Among 16 films with (10-10) faces, which one reaches a maximum atomic spin moment of 4.371 μB, within 0.200 μB? Candidates are calculated one by one with PBE in Quantum ESPRESSO 7.5. From earlier calculations, the density of states near the Fermi level of each candidate is already known:

```
candidate            crystal structure                     film  DOS within 0.2 eV of the Fermi level (states/eV per atom)
FeNi(10-10)                       R-3m                    4.4 Å                                                      1.171
NbMnAs2(10-10)                       –   9 Å, As at the surface                                                      0.734
Ta3V2N5(10-10)                       –    8 Å, V at the surface                                                      0.410
Ni3Cu(10-10)                         –   9 Å, Cu at the surface                                                      1.619
Nb3Mn3Bi2As4(10-10)                  –   9 Å, Bi at the surface                                                      0.758
ZnCo(10-10)                     P6/mmm                   11.3 Å                                                      0.843
Ti9Ta2(10-10)                        –  14 Å, Ta at the surface                                                      1.204
Fe2Si(10-10)                     P-3m1                    6.8 Å                                                      0.778
TiCrSe2(10-10)                   P-3m1                    9.5 Å                                                      0.577
NiRu3(10-10)                         –   9 Å, Ni at the surface                                                      1.594
Cr3GeSb2(10-10)                      –  10 Å, Ge at the surface                                                      0.650
MnFeTe2(10-10)                   P-3m1                    3.6 Å                                                      0.965
MnZnTe2(10-10)                   P-3m1                   10.7 Å                                                      0.373
MnCrSe2(10-10)                   P-3m1                    9.9 Å                                                      0.570
Ni3Au(10-10)                         –   9 Å, Au at the surface                                                      1.596
Ni3Pt(10-10)                         –   9 Å, Pt at the surface                                                      1.702
```

For films with (10-10) faces, earlier results suggest that a higher density of states near the Fermi level usually comes with a smaller maximum atomic spin moment, so the choice follows that trend. For Cr3GeSb2(10-10), the first candidate, the calculation gives 2.719 μB. Since the result is below the target, I picked Ta3V2N5(10-10), with a lower density of states near the Fermi level of 0.410 states/eV per atom, and got 1.044 μB. That moved away from the target for Ta3V2N5(10-10), so the rule based on density of states near the Fermi level clearly has limits. To bring the value up, MnZnTe2(10-10) is next, as its density of states near the Fermi level is lower (0.373 states/eV per atom). The result is 4.255 μB. Close enough: this is the crystal that was wanted.